At which strain along [100] under uniaxial stress does the volume per atom of HfTaNb2N4 (C2/m) come to 11.24 Å³, within 0.01 Å³? The search answers this with PET-OMat-S calculations in UPET. Calculations are available only at -2, -1, 0, +1 and +2 %.

At 0 %, the first run gives 11.21 Å³. A result that is too low calls for a change of setting. The change is chosen because stretching a crystal usually gives it more volume. +2 % is taken next. It yields 11.27 Å³.

A linear estimate from the last two runs puts the target near +1.0 %. The closest setting that can be used is +1 %. The run there gives 11.24 Å³. This value is close enough to the target. The search is complete.